Here we have 9 crystals that contain indium. We want one whose band gap is 2.322 eV, give or take 0.050 eV. The runs use GLLB-SC in GPAW, one candidate at a time. The atomic positions and cells had been relaxed with PBEsol before these runs.

We start from the mean atomic mass, which is known for all candidates:

```
candidate   structure  mean atomic mass (u)
Al3InN4          C2/m                 31.47
AlInAsP           R3m                 61.92
AlIn3As4        P-4m2                 83.89
AlInCu2Se4        I-4                 73.10
GaInN2           C2/m                 53.14
Ga2InP3          Imm2                 57.86
Ga5InN6            Cm                 45.62
AlGaIn3P5          Cm                 59.60
In3BP4          P-43m                 59.90
```

Earlier results for crystals that contain indium show a pattern. Those with a higher mean atomic mass mostly have a smaller band gap. We use this to choose the next candidate.

1. First we calculate AlGaIn3P5. Its band gap is 2.219 eV.
2. This lies below the target. So we move to a lower mean atomic mass. Ga2InP3 has 57.86 u and gives 2.288 eV.

It is within the tolerance, so the search ends with this crystal.